The question addressed here is which of 9 crystals of space group P4/nmm that contain oxygen has a density of 6.2 g/cm³, within 0.1 g/cm³. The density is calculated with optB88-vdW in SIESTA, one candidate at a time. For all candidates, the mean atomic mass is available beforehand. The values are as follows.

| candidate | mean atomic mass (u) |
|---|---|
| SnO | 67 |
| SrO | 52 |
| BaO | 77 |
| MgZnO2 | 30 |
| YIO | 77 |
| PbO | 112 |
| GeO | 44 |
| LaIO | 94 |
| BiIO | 117 |

Earlier results for crystals of space group P4/nmm that contain oxygen show that those with a higher mean atomic mass mostly have a higher density. This guides the choice of candidates.

Starting with PbO, the calculation gives a density of 8.6 g/cm³. Since the value is too high, a candidate with a lower mean atomic mass follows, namely SrO with 52 u. The calculation gives 5.1 g/cm³. A straight line through the last two results puts the target at a mean atomic mass of about 71 u. Of the remaining candidates, SnO comes nearest (67 u), and it gives 5.8 g/cm³. The result lies below the target. Moving to a higher mean atomic mass, the next candidate is BaO, at 77 u, and it gives 6.2 g/cm³. This crystal is therefore the one sought, and the search ends.